We need the biaxial strain in the (0001) plane that brings the band gap of AlGa2InO6 (R3) to 2.78 eV, within 0.02 eV. Runs are made with PBE in Quantum ESPRESSO. The run grid is fixed at -3, -2, -1 and 0 %. Points between these settings cannot be run.

At 0 %, the first calculation gives 2.44 eV. Run one was made at an extreme setting and came out too low. That leaves settings on one side only. -2 % is next, with a result of 2.68 eV.

A straight line through the last two runs reaches the target at about -2.8 %. The nearest available setting is -3 %. It gives 2.77 eV. The target was 2.78 eV. This result is within the tolerance, so the search stops.

All runs are listed below in the order they were made.

| strain (%) | band gap (eV) |
|---|---|
| 0 | 2.44 |
| -2 | 2.68 |
| -3 | 2.77 |